**On the biaxial strain in the (100) plane at which GaIn3S4 (Cm) attains a set effective hole mass**

At which biaxial strain in the (100) plane does the effective hole mass of GaIn3S4 (Cm) come to 0.403 mₑ, within 0.005 mₑ? Calculations with r2SCAN+D3(BJ), run in GPAW, are used to answer this. Runs are restricted to the settings -2, -1, 0, +1 and +2 %.

A first run at 0 % gives 0.357 mₑ. The result falls short of the target. To learn the direction, a second run is made at +1 %. It gives 0.329 mₑ. The last two runs, joined by a straight line, point to about −1.6 %. At −2 %, the nearest available, 0.403 mₑ is obtained. This result lies within the tolerance, so no further runs are needed. Total: three runs.

The table below lists the runs described above, in the sequence in which they were performed.

```
strain (%),hole mass (mₑ)
0,0.357
1,0.329
-2,0.403
```